Calculations with HSEsol, performed in VASP, were used to establish at which biaxial strain in the (0001) plane the minimum direct gap of WMoO4 (P-6m2) came to 2.143 eV within a tolerance of 0.009 eV. The calculations used structures that had previously been relaxed with PBE+D3(BJ). No settings other than -1, 0, +1 and +2 % could be used for the runs.

The search began at +1 %, where the result was 2.017 eV. The value was below the target. To establish the direction of change, a second run was made at +2 %, and it gave 1.962 eV. Drawing a straight line through the two most recent results gave an estimate of about −1.3 %. At −1 %, the nearest setting available, the value was 2.148 eV. The value was within the tolerance, so the search concluded after three runs.